# Band gap of Si4GeSnO12 (C2) as a function of pressure

At what pressure does the band gap of Si4GeSnO12 (C2) come to 3.64 eV, to within 0.01 eV? I looked for it with PBE, run in CP2K. The settings available to me are 0, 2, 4 and 8 GPa, and nothing in between.

The first run, at 0 GPa, gives 3.56 eV. My first run sat at the very end of the available settings. Its value came out too low. So the search can only move in one direction. I ran 4 GPa next. The result is 3.70 eV.

A linear estimate through the last two runs points to about 2.3 GPa. 2 GPa is the nearest setting available, and it gives 3.64 eV. That is within the tolerance, so the search stops here.